## Search of crystals of space group Cm that contain chlorine by formation energy

Which of 12 crystals of space group Cm that contain chlorine has a formation energy of −0.909 eV/atom, within 0.060 eV/atom? The formation energy is calculated for one candidate at a time, with PBE+D3(BJ) in VASP 6.6.1. Earlier calculations provide the volume per atom. The table shows it for each candidate.

\begin{tabular}{lr}
\hline
candidate & volume per atom (Å³) \\
\hline
TaMoAs2Cl2 & 18.5 \\
MgPbBr2Cl2 & 28.5 \\
ZnCoAsCl & 21.2 \\
As2P5Cl3 & 22.1 \\
LiAlBr2Cl2 & 22.6 \\
CdBrCl & 27.2 \\
Br2Cl3F3 & 23.3 \\
Cd3Br5Cl & 28.5 \\
Be2Br3Cl & 25.4 \\
AlAuBr2Cl2 & 25.9 \\
SbPN2Cl4 & 24.7 \\
ScCuBr2Cl2 & 24.6 \\
\hline
\end{tabular}

Earlier results for crystals of space group Cm that contain chlorine help here. In these, the formation energy is mostly lower when the volume per atom is larger.

The first candidate is As2P5Cl3. Its formation energy comes out as −0.095 eV/atom. The value is too high. A larger volume per atom should help, so we try AlAuBr2Cl2 (25.9 Å³). It gives −0.913 eV/atom. The result meets −0.909 eV/atom. This is the crystal we sought, found after two runs.